Candidates from 11 crystals that contain cadmium are calculated one by one with LDA in SIESTA 5.4.2 until one has a minimum direct gap of 2.924 eV within 0.080 eV. The mean atomic mass of each candidate is already known:

```
candidate,mean atomic mass (u)
CdZnS2 (P-6m2),60.48
Cd6HgPbSe8 (Pm),107.13
MgCdSn2O6 (R3),47.01
MgCdTe2 (I-42d),97.98
MgIn4CdS8 (F-43m),60.89
BeCd2Se3 (P3m1),78.46
CaMg2CdS4 (Cm),41.17
Mg2Cd2TeSe3 (P3m1),79.74
LiCdPS4 (I-4),39.79
MgZn3Cd3Se7 (R3m),79.32
MgCdC2O6 (R-3),25.67
```

Earlier results for crystals that contain cadmium show that those with a higher mean atomic mass mostly have a smaller minimum direct gap, which guides the choice.

First, MgZn3Cd3Se7 is calculated, giving 0.876 eV. The value falls short of the target, so LiCdPS4, with a lower mean atomic mass of 39.79 u, comes next and gives 2.828 eV. Too low. The next candidate has a lower mean atomic mass: MgCdC2O6, at 25.67 u, gives 4.728 eV. The search stopped without a match. A mean atomic mass between 25.67 u and 39.79 u would be expected from the results and the guiding rule, but no candidate left to try falls in that range. The value closest to it was 2.828 eV, obtained for LiCdPS4.